Goal: a volume per atom of 22.15 Å³ (within 0.06 Å³) for Mg (hcp), to be reached by adjusting the pressure. All runs used PET-OMAD-S in UPET. Only the settings 0, 0.5, 1 and 2 GPa were available for runs.

A first calculation at 1 GPa gave 21.82 Å³.

Since the value was too low and pressure lowers the volume per atom, the setting was moved to 0 GPa. That run gave 22.41 Å³.

Fitting a straight line to the last two runs gave about 0.44 GPa. The closest setting on hand, 0.5 GPa, was run next and gave 22.11 Å³.

The result lay within the tolerance, so the search stopped there.